The question is which of 15 crystals that contain chlorine has a maximum zone-centre phonon frequency without LO shift of 184.1 cm⁻¹, within 10.0 cm⁻¹. I calculated candidates one at a time using PBE+D3(BJ) in VASP.

The table below gives the mean nearest-neighbour distance of each candidate, taken from earlier calculations.

```
candidate  structure  mean nearest-neighbour distance (Å)
NiCl2           R-3m                                 2.38
TiCdCl6           C2                                 2.39
TiZnCl2O2       Pmm2                                 2.09
CdSCl         P2_1/m                                 2.52
SiAsCl          Ima2                                 2.30
CdGeCl6           R3                                 2.37
Br2Cl3F3          Cm                                 2.09
TaSbCl8           P2                                 2.37
BaCl2          P-62m                                 3.15
K3BrCl2        P-3m1                                 3.26
LaTeCl        P6_3mc                                 3.00
LiInPCl          R3m                                 2.47
ScNbP2Cl2         Pm                                 2.48
Mg2Br3Cl        P2/m                                 2.60
ZrNCl           Pmmn                                 2.30
```

Earlier results for crystals that contain chlorine show that those with a larger mean nearest-neighbour distance mostly have a lower maximum zone-centre phonon frequency without LO shift. I used this to guide the choice.

I began with TiCdCl6 and got 321.5 cm⁻¹. Since the result is above the target, I picked Mg2Br3Cl, with a larger mean nearest-neighbour distance of 2.60 Å. Its result is 321.6 cm⁻¹. For Mg2Br3Cl the value went the wrong way despite its mean nearest-neighbour distance. The rule of thumb does not hold every time, and I carried on. To bring the value down I chose LaTeCl, with a larger mean nearest-neighbour distance (3.00 Å). It gives 186.8 cm⁻¹. Done: LaTeCl gives 186.8 cm⁻¹, which is within tolerance, after three runs in total.